In this exercise we ask at which pressure the band gap of AlB3N4 (C2/m) reaches 2.38 eV, within 0.03 eV. We answer the question with r2SCAN+rVV10 calculations in VASP. All calculations start from structures that were relaxed with r2SCAN+D3(BJ) in a previous step. Keep in mind that runs are available only at 0, 2, 4 and 6 GPa, so the answer has to be one of these values.

We begin with a run at 0 GPa, which gives 3.09 eV.

Since the first run already sat at an end of the range and came out too high, the search can only move the other way. 4 GPa gives 2.39 eV.

Since the value now falls within the tolerance, no further runs are needed, and the search finishes after two runs.